I want the biaxial strain in the (001) plane at which the volume per atom of Ga3InO6 (Cm) reaches 12.033 Å³, within 0.020 Å³. I calculate it with PBE in VASP. The available settings are 0, +0.5, +1 and +1.5 %, and nothing in between.

Starting point 0 %. Result: 11.919 Å³. So far the result is too low. I know that stretching a crystal usually gives it more volume. That points to +0.5 %, and there I got 12.002 Å³. Still short of the target. I move further, to +1 %: 12.087 Å³. The search ends without a match. +0.5 % and +1 % are neighbouring settings whose results bracket 12.033 Å³, yet both miss the tolerance. I keep +0.5 % as the closest, at 12.002 Å³. Interpolating linearly, 12.033 Å³ would be reached at about +0.68 %.